A search among crystals that contain selenium for a given density

Which of 12 crystals that contain selenium reaches a density of 9.9 g/cm³ within 0.2 g/cm³? We answer this by calculating each candidate in turn with PBEsol in ABINIT.

The table lists the mean atomic mass of each candidate, which is already known.

```
candidate           mean atomic mass (u)
InSe (C2/m)                           97
TiTeSe (P3m1)                         85
Mg5Se (Cm)                            33
MnSe (rock salt)                      67
TaSeS (P3m1)                          97
MoSe2 (P6_3/mmc)                      85
VSe2 (CdI2 type)                      70
CdSe (zinc blende)                    96
PtTeSe (P3m1)                        134
TiSeS (P3m1)                          53
PtSe2 (CdI2 type)                    118
TaSe2 (CdI2 type)                    113
```

The choice follows a trend in earlier results for crystals that contain selenium: a higher mean atomic mass usually comes with a higher density. For TaSeS, the first candidate, we obtain a density of 7.9 g/cm³. Too low. The next candidate, PtSe2, has a higher mean atomic mass (118 u) and yields 9.9 g/cm³. It is the crystal the search is after, so no further candidate is checked.